We run GPAW with SCAN on NaBr (rock salt) and change the biaxial strain in the (110) plane until the mean nearest-neighbour distance lands on 2.9179 Å, within 0.0020 Å. We can only run calculations at -1.5, -1, -0.5 and 0 %, so those are the settings we have to work with.

We start at 0 % and get 2.9634 Å. Right now we are too high. Here the physics helps: stretching a crystal usually moves its atoms apart. That points us to −0.5 %, which gives 2.9486 Å. If we draw a straight line through the last two points, it reaches the target near −1.54 %. We run the closest available setting, −1.5 %, and get 2.9190 Å. That is within the tolerance, so we stop here after three runs.